Tuning the volume per atom of Al2Au (antifluorite) by changing the strain along [001] under uniaxial stress

In this example we wanted to know at which strain along [001] under uniaxial stress the volume per atom of Al2Au (antifluorite) reached 17.997 Å³, within 0.006 Å³. We answered this with PBE+D3(BJ) calculations in GPAW. We restricted ourselves to -1.6, -0.8, 0, +0.8 and +1.6 %, because no calculations could be carried out at any other setting.

Our first run was at +0.8 %. It gave 18.027 Å³. At this point the value was too high. We knew that stretching a crystal usually gives it more volume, so we chose -0.8 % as the next setting, on the side that this pointed to. It gave 17.971 Å³. The last two runs defined a straight line, which met the target at about -0.06 %. We chose 0 % as the nearest setting, and it gave 18.000 Å³. This met the target of 17.997 Å³ within the tolerance, so we stopped.